Finding the strain along [11-20] under uniaxial stress that gives AlInAsP (P3m1) a chosen volume per atom

The strain along [11-20] under uniaxial stress is varied until the volume per atom of AlInAsP (P3m1), calculated with PBE in VASP, lies within 0.030 Å³ of 25.249 Å³. The choice is limited to 0, +1.5, +3 and +4.5 %, since runs are possible only there.

Starting at 0 %, the value is 24.875 Å³.
The value so far is too low. Since stretching a crystal usually gives it more volume, the next setting is +3 %, which gives 25.229 Å³.
This meets the target of 25.249 Å³ within the tolerance after two runs.